At which share of Ag replaced by Co does the volume per atom of Ag (fcc) reach 14.31 Å³? We allow a tolerance of 0.30 Å³ and find the answer with EAM calculations in LAMMPS. Only the following settings are open to us for calculations: 0, 25, 50 and 100 %. Any answer must come from one of these.

As a starting point we choose 0 %, and the calculation gives 17.10 Å³.

A value that is too high at an extreme setting narrows the search a good deal: only the settings on one side are left. Following this, we move on to 25 %. The calculation gives 15.63 Å³.

A linear estimate from the last two runs puts the target at about 47 %. The nearest setting we can use is 50 %, which gives 14.30 Å³.

We have reached 14.31 Å³ within the tolerance, and the search ends here.